**Which pressure gives Ti3VW2N6 (Amm2) the mean nearest-neighbour distance we want**

So for Ti3VW2N6 (Amm2), we're looking for the pressure where the mean nearest-neighbour distance comes out at 2.1073 Å, within 0.0006 Å. The runs are PBE, done in VASP 6.6.1. Runs are possible at 0, 2, 4 and 6 GPa. That's the full list.

The first run is at 0 GPa, and it gives 2.1152 Å.

The last value was too high. We know pressure usually brings the atoms closer together. That tells us the side to search. 2 GPa is next, and it gives 2.1112 Å.

A linear estimate from the last two runs says about 4.0 GPa. Closest available is 4 GPa. It gives 2.1072 Å.

That is inside the tolerance. We end the search after three runs.